### Searching crystals of space group P-43m that contain tellurium for a chosen bulk modulus

The question: which of 11 crystals of space group P-43m that contain tellurium has a bulk modulus of 55.20 GPa, within 2.00 GPa? The bulk modulus is calculated with PET-OMAD-S in UPET 0.3.1, for one candidate at a time. Each candidate's mean nearest-neighbour distance is already known from earlier work. Here they are.

```
candidate   mean nearest-neighbour distance (Å)
ZnBe3Te4                                 2.4677
CdHg3Te4                                 2.8192
Na2Cd3Te4                                2.8936
Zn4TeS3                                  2.3778
Na2Ca3Te4                                3.0454
Hg4TeSe3                                 2.6854
Zn4Te3O                                  2.2705
Hg4TeS3                                  2.5934
Cd4TeS3                                  2.5726
SrLi3GaTe4                               2.7630
Li3VTe4                                  2.5902
```

Earlier results for crystals of space group P-43m that contain tellurium show a pattern. Those with a larger mean nearest-neighbour distance mostly have a lower bulk modulus. This guides our choice.

Zn4TeS3 comes first. Its bulk modulus is 66.85 GPa.

Too high. The next candidate should have a larger mean nearest-neighbour distance. We take Cd4TeS3 (2.5726 Å), which gives 53.08 GPa.

A smaller mean nearest-neighbour distance should bring the value up. So we try ZnBe3Te4, at 2.4677 Å. The result is 55.39 GPa.

That matches 55.20 GPa. The search ends after three runs.